We sought the crystal among 9 crystals that contain barium whose bulk modulus is 49 GPa, within 5 GPa. The bulk modulus was calculated for one candidate at a time with PBEsol in the unnamed plane-wave code. Previous calculations give the formation energy of all candidates. They are summarised in the table that follows.

| candidate | structure | formation energy (eV/atom) |
|---|---|---|
| Ba3Sc2O6 | I4/mmm | −3.14 |
| Ba2ZrTaO6 | Fm-3m | −3.19 |
| BaAgAs | P6_3/mmc | −0.81 |
| BaHgO2 | R-3m | −1.68 |
| BaZr2PbO6 | Fm-3m | −2.93 |
| BaRuO3 | cubic perovskite | −1.85 |
| Ba2Fe2H2Se2O | I4/mmm | −0.88 |
| BaSr3CaO5 | Cm | −2.77 |
| BaCaSn2O6 | P4/mmm | −2.23 |

In earlier results for crystals that contain barium, crystals whose formation energy is higher mostly have a lower bulk modulus. We rely on this trend when selecting candidates. For the first candidate, Ba2ZrTaO6, the bulk modulus came out as 177 GPa. Since the value was above the target, we chose a crystal with a higher formation energy. The choice was Ba2Fe2H2Se2O, at −0.88 eV/atom, which gave 59 GPa. The last result exceeded the target. We therefore moved to a higher formation energy and calculated BaAgAs (−0.81 eV/atom), obtaining 52 GPa. It is therefore the crystal that was looked for. The search required three runs.